Screening crystals that contain gallium for a wanted minimum direct gap

Out of 13 crystals that contain gallium, we want the one with a minimum direct gap of 2.8 eV within 0.1 eV. The minimum direct gap comes from r2SCAN+D3(BJ) calculations in VASP, done candidate by candidate. The crystal structures were relaxed beforehand with PBEsol, not with the method used for these values. Below is the mean atomic mass of each candidate, known before the search starts.

| candidate | structure | mean atomic mass (u) |
|---|---|---|
| Ga3AlN4 | P-43m | 37 |
| GaAs | wurtzite | 72 |
| Ga3SbAs2 | I-4m2 | 80 |
| Al5GaSb3As3 | Pm | 66 |
| AlGa4Sb5 | I-4 | 91 |
| GaAlSb2 | Cm | 85 |
| GaCuSe2 | I-42d | 73 |
| AlGaInN3 | Imm2 | 42 |
| AlGaInAs3 | Imm2 | 73 |
| Ga2O3 | R-3c | 37 |
| GaIn3P4 | P-43m | 67 |
| Al2GaSbP2 | Cm | 51 |
| Ga3AsP2 | Cmc2_1 | 58 |

For crystals that contain gallium, earlier results show a minimum direct gap that is mostly smaller where the mean atomic mass is higher. We let this guide which candidate to try.

Our first calculation is for GaAs: 1.0 eV. The result is below the target. We move to a lower mean atomic mass and pick Ga3AlN4 (37 u), which gives 2.8 eV. The result lies within the tolerance, so this crystal is the one we wanted.